Runs with PBEsol in the unnamed code are used to find the pressure at which Si7Ge3 (Imm2) has a lattice parameter c of 26.892 Å, to within 0.030 Å. Calculations are available only at the following settings: 0, 2, 4 and 6 GPa.

The search begins at 4 GPa, which gives 27.063 Å. As the result to date is too high, and because pressure usually shortens the lattice parameters, the search moves to 6 GPa. This gives 26.891 Å.

As this falls within the tolerance, the search is complete. An interpolation between the runs places exactly 26.892 Å at about 5.99 GPa.